Adjustment of biaxial strain in the (0001) plane to reach a target in-plane stress in LaLuSO2 (P3m1)

The aim is to determine at which biaxial strain in the (0001) plane the in-plane stress of LaLuSO2 (P3m1) reaches -2.528 GPa, within 0.200 GPa. This is addressed with calculations at the SevenNet-l3i5 level in SevenNet 0.13.0. Calculations are available only at -1.5, -0.75, +0.75 and +1.5 %.

The first run, at +0.75 %, gives 1.141 GPa. Because more stretching needs more tensile stress, a value that is too high points to -0.75 % as the next setting. This run gives -1.216 GPa. On a linear estimate from the last two points, the target would be met at about -1.58 %. A run at -1.5 %, the nearest setting available, gives -2.506 GPa. The result meets the target of -2.528 GPa within the tolerance, so the search stops after three runs.

The following table gives all runs in the order in which they were made.

| strain (%) | in-plane stress (GPa) |
|---|---|
| 0.75 | 1.141 |
| -0.75 | -1.216 |
| -1.5 | -2.506 |